# Tuning the maximum atomic spin moment of Mn3Co4WP4 (Pm) by biaxial strain in the (100) plane

Target: a maximum atomic spin moment of 3.06 μB for Mn3Co4WP4 (Pm), within 0.01 μB. The setting varied is biaxial strain in the (100) plane, and the maximum atomic spin moment is calculated with PBEsol using SIESTA. All geometries come from an earlier relaxation with PBE. Runs are available only at 0, +0.75, +1.5 and +2.25 %.

At +0.75 %, the starting point, the result is 3.01 μB. The result falls short of the target, and a single run cannot tell which way to move. At 0 %, the second run gives 2.98 μB. The next setting comes from a straight line through the last two runs, which hits the target at roughly +2.00 %. Nearest available is +2.25 %, with 3.06 μB. This lies within tolerance of the target of 3.06 μB, and the search ends after three runs.